Calculations with r2SCAN (VASP) are used to find the biaxial strain in the (100) plane that brings the strain normal to the plane of Sr3HfTi2O9 (P4/mmm) to −0.286 %, within 0.050 %. Calculations are available only at the following settings: -1, -0.5, +0.5 and +1 %.

Starting at +1 %, the calculation returns −0.516 %. The result so far is too low. Given that a crystal that is stretched in a plane usually gets thinner across it, +0.5 % is chosen next and yields −0.262 %.

As this is within tolerance of the target value, no further runs are needed. Interpolation between runs gives exactly −0.286 % at about +0.547 %.